MnO (R-3m): finding the biaxial strain in the (0001) plane that gives the wanted volume per atom

The question here is which biaxial strain in the (0001) plane gives MnO (R-3m) a volume per atom of 10.190 Å³, within 0.020 Å³. I calculated it with PBEsol in Quantum ESPRESSO. The only settings available for runs are -3.6, -2.4, -1.2 and 0 %.

Starting at 0 %, I get 10.412 Å³.

The result so far is too high. Since stretching a crystal usually gives it more volume, I moved to -2.4 %, which gives 10.199 Å³.

The target of 10.190 Å³ is met within the tolerance, and the search stops.